**Searching crystals of space group P-6m2 that contain arsenic for a target formation energy**

The task is to find, among 12 crystals of space group P-6m2 that contain arsenic, a crystal with a formation energy of −1.0069 eV/atom, to within 0.0400 eV/atom. Each candidate is calculated separately with PBEsol in SIESTA 5.4.2.

Previous calculations provide the volume per atom of each candidate. The table lists them.

```
candidate  volume per atom (Å³)
BaLiAs                   26.337
CaLiAs                   20.951
Cd2Cu2AsP                17.244
Ca3NbAs2C                22.358
Ba2Cu2AsP                23.593
Ca3ZrAs2C                23.749
Ca3TiAs2C                22.270
SrLiAs                   23.539
Al2SbAs                  20.770
Ca3HfAs2C                23.502
V4AsPC2                  11.300
Co4AsC2Cl                10.731
```

The search is guided by earlier results for crystals of space group P-6m2 that contain arsenic: where the volume per atom is larger, the formation energy is mostly lower. We start with Cd2Cu2AsP and obtain a formation energy of 0.1053 eV/atom. The value is too high. BaLiAs, with a larger volume per atom of 26.337 Å³, comes next and gives −1.0349 eV/atom. The result matches the target of −1.0069 eV/atom, so this is the crystal sought. The search ends after two runs.